We seek the thickness of a film with (100) faces for which the calculated mean nearest-neighbour distance of MoP2 (C2/m) equals 2.424 Å within 0.001 Å. All runs use MACE-MPA-0 in MACE. Only the settings 3.7, 7.4, 11.1 and 14.9 Å can be computed.

The search starts at 7.4 Å. The result there is 2.439 Å.

This is too high. One run does not show which direction to take, so a second run is made at 14.9 Å, giving 2.421 Å.

The target lies between the results at 7.4 Å and 14.9 Å, so the next run is at 11.1 Å, between the two. It gives 2.424 Å.

This meets the target of 2.424 Å within the tolerance. The search is complete.